The target is a uniaxial stress of −6.665 GPa ± 0.700 GPa for Sc2AlN3 (P-3m1). The strain along [0001] under uniaxial stress is varied and each setting is evaluated with PBE in GPAW. Calculations are available only at the following settings: -1.6, -0.8, +0.8 and +1.6 %.

An initial run at +0.8 % gives 3.507 GPa.

The result so far is too high. Given that more stretching needs more tensile stress, −1.6 % is chosen next and yields −7.018 GPa.

As this is within tolerance of the target value, no further runs are needed.